The task is to locate the biaxial strain in its plane at which GaS (single layer) reaches an ionisation energy of 6.98 eV, with a tolerance of 0.01 eV. Calculations were done with PBE0@PBE in GPAW. Structures used here had been relaxed beforehand with PBE. Runs are available only at 0, +1.5, +3 and +4.5 %.

A first calculation at 0 % returns 7.14 eV. The first run used the setting at one end of the range, and its value came out too high. Only settings on one side remain, so +3 % is next. It gives 6.98 eV. That is within tolerance of the target, so the search stops here.